Calculations with r2SCAN in the unnamed plane-wave code are used to identify which of 9 crystals with the fluorite structure reaches a band gap of 8.01 eV, within 0.30 eV, by taking the candidates one at a time.

Each candidate's shortest interatomic distance is available from earlier calculations, and the table that follows sets these values side by side.

\begin{tabular}{lr}
\hline
candidate & shortest distance (Å) \\
\hline
ZrO2 & 2.20 \\
CaF2 & 2.35 \\
PbF2 & 2.56 \\
YbSi2 & 2.79 \\
ZrS2 & 2.71 \\
TaGe2 & 2.70 \\
TeO2 & 2.31 \\
CeO2 & 2.35 \\
SrF2 & 2.51 \\
\hline
\end{tabular}

In earlier results for crystals with the fluorite structure, a larger shortest interatomic distance has mostly been accompanied by a smaller band gap. We use this trend to decide which of the candidates to examine.

1. Taking PbF2 first, we obtain 4.93 eV.
2. Being below the target, the result points toward a smaller shortest interatomic distance, so we calculate CaF2 (2.35 Å) and find 8.03 eV.

This crystal is therefore the one the search was looking for.